Search over biaxial strain in the (0001) plane for a target minimum direct gap of Al2SbP (R3m)

At which biaxial strain in the (0001) plane does the minimum direct gap of Al2SbP (R3m) come to 5.681 eV? The tolerance is 0.010 eV. Runs are done with LC-ωPBE in VASP. Before these calculations, the geometries were relaxed with r2SCAN. Calculations can be done for -1.2, 0, +1.2 and +2.4 % and for no other settings.

Starting point: 0 %. Result: 5.606 eV.

The value lies below the target. A second run at +2.4 % should show the direction. It gives 5.418 eV.

By a straight line through the last two results, the target lies near −1.0 %. −1.2 % is the closest setting available. It yields 5.679 eV.

The target was 5.681 eV. This result is within the tolerance. No further runs are needed.

Below is the full list of runs, kept in the order they were made.

```json
[
  {"strain (%)": 0, "minimum direct gap (eV)": 5.606},
  {"strain (%)": 2.4, "minimum direct gap (eV)": 5.418},
  {"strain (%)": -1.2, "minimum direct gap (eV)": 5.679}
]
```